For ZrTiSi2 (Pmn2_1), we ask which biaxial strain in the (001) plane gives a mean nearest-neighbour distance of 2.5098 Å, with a tolerance of 0.0020 Å, and answer it with MACE-MPA-0 runs in MACE 0.3.16. Runs can be performed at -2.4, -1.6, -0.8 and 0 %, but not at any intermediate setting.

Starting at −1.6 %, we obtain 2.5057 Å.

Given that stretching a crystal usually moves its atoms apart, we step from a result that is too low to 0 %. There we find 2.5248 Å.

The results at −1.6 % and 0 % bracket the target. At −0.8 %, between the two, we obtain 2.5152 Å.

We close the search with −1.6 % as the best setting, at 2.5057 Å, though it is outside the tolerance. The target of 2.5098 Å lies between the results for the neighbours −1.6 % and −0.8 %, and a straight line between them meets it at about −1.25 %.